Runs with rev-vdW-DF2 in VASP 6.6.1 are used to find the share of S replaced by Se that brings the lattice parameter a of WS2 (R3m) to 3.234 Å, within 0.007 Å. The choice is limited to 0, 16.7, 50, 83.3 and 100 %, since runs are possible only there.

The first result, at 16.7 %, is 3.193 Å. This is too low, and one run does not show which way to go, so a second run follows at 83.3 %. It gives 3.282 Å. Through the last two results, a straight line meets the target at about 47 %, so the next run is at 50 %. It gives 3.234 Å. The search therefore ends, since the result is within the tolerance.